I search for the strain along [010] under uniaxial stress that gives SiGe2SnO8 (Pm) a volume per atom of 9.634 Å³ (tolerance 0.007 Å³), calculating with PBEsol in VASP. I can only run the calculations at -4.5, -3, -1.5 and 0 %.

Starting point: -3 %, giving 9.588 Å³. The last result is too low, and stretching a crystal usually gives it more volume. I therefore chose -1.5 % as the next setting. Result: 9.637 Å³.

That is within the tolerance, so I stop here after two runs. For exactly 9.634 Å³, interpolation between the runs gives a setting of about -1.59 %.